## Finding the biaxial strain in the (0001) plane that gives ZnHg6Te6Se (R3m) a chosen volume per atom

For ZnHg6Te6Se (R3m), what biaxial strain in the (0001) plane gives a volume per atom of 35.5 Å³ within 0.1 Å³? Calculations with PBE, done in Quantum ESPRESSO, will tell us. The available settings are -1, 0, +1 and +2 %. Any answer therefore has to be one of these values.

To start, we try 0 %, which gives 35.0 Å³. The result so far is too low. Since stretching a crystal usually gives it more volume, the next setting should lie on the side that corrects this, so we ran +2 %, which gave 35.9 Å³.

A linear estimate from the last two runs puts the target at roughly +1.1 %. The nearest setting available is +1 %, and the run there yields 35.5 Å³. That is close enough to the target of 35.5 Å³, and no further runs were needed. In total the search took three runs.

The table below lists every run described above, in the order in which it was made.

| strain (%) | volume per atom (Å³) |
|---|---|
| 0 | 35.0 |
| 2 | 35.9 |
| 1 | 35.5 |